### Adjusting the pressure of CdF2 (fluorite) by varying the volume per atom

For CdF2 (fluorite), the volume per atom is to be found at which the pressure comes to 6.8 GPa ± 0.9 GPa. Each setting is calculated with BLYP in VASP. Within this protocol, a run can be made at each of 13.035, 13.55, 13.832, 14.111, 14.397 and 14.679 Å³, and at no setting outside this list.

A first calculation at 14.679 Å³ returns -2.8 GPa. Because a smaller volume means a higher pressure, a result that is too low tells us which side to search next. The protocol takes 14.111 Å³ and obtains -0.6 GPa. Since the last step fell short, the search continues in the same direction to 13.55 Å³, which gives 4.7 GPa. The direction was right and the step too short, so 13.035 Å³ is tried next and yields 9.4 GPa. Settings 13.035 Å³ and 13.55 Å³ are adjacent, and their results enclose the target of 6.8 GPa. Both miss it by more than the tolerance. The best available choice is 13.55 Å³, which gives 4.7 GPa. A straight line between the two points crosses the target near 13.32 Å³.